The question is at which biaxial strain in the (0001) plane the band gap of Mg2ZnO3 (P-3m1) reaches 2.94 eV, within 0.02 eV. I answered it with calculations using PBEsol in VASP. Settings other than 0, +1, +2 and +3 % could not be run, so only those values are covered.

The first run, at 0 %, gives 3.04 eV. With the first run at the end of the range already too high, the search could only move one way. Running +1 % gave 2.97 eV. Continuing in the same direction to +2 % gives 2.89 eV. In the end no available setting works. The target, 2.94 eV, lies between the results of the neighbouring settings +1 % and +2 %, and both fall outside the tolerance. +1 % is closest, at 2.97 eV, and a straight-line estimate between the two puts the target near +1.4 %.